Matching the Fermi velocity of Sn (I4_1/amd) to a target through the strain along [001] under uniaxial stress

We searched for the strain along [001] under uniaxial stress that brings the Fermi velocity of Sn (I4_1/amd) to 12.862 ×10⁵ m/s within 0.010 ×10⁵ m/s, using PBEsol in VASP. No setting other than -1, -0.5, 0, +0.5 and +1 % can be run.

The first run, at +0.5 %, gives 12.726 ×10⁵ m/s.

Since the value is too low and one run leaves the direction open, we test -0.5 % and get 12.868 ×10⁵ m/s.

The result is within tolerance, which ends the search after two runs.